We search for the share of Zr replaced by Ti that gives ZrSeS (P6_3mc) a mean nearest-neighbour distance of 2.53 Å within 0.01 Å. The mean nearest-neighbour distance is calculated with rVV10 in the unnamed plane-wave code. Only the settings 0, 25, 50, 75 and 100 % are available for calculation.

The first run, at 75 %, gives 2.51 Å. This value is too low. One run does not show which way to move, so a second run is made at 50 %. It gives 2.53 Å. The deviation from 2.53 Å is within the tolerance. In total, the search took two runs.